The question was which biaxial strain in the (0001) plane gave Al3CuAg (P3m1) a volume per atom of 15.843 Å³, within 0.020 Å³. It was answered with calculations using PBEsol in VASP. The set of settings at which runs could be made was restricted to -2.4, -1.6, -0.8 and 0 %.

At 0 %, the first run gave 16.003 Å³.

Because stretching a crystal usually gives it more volume, a result that was too high indicated which side to search next. The workflow ran -0.8 % and obtained 15.852 Å³.

This met the tolerance, and no further runs were needed. In total, two runs were made.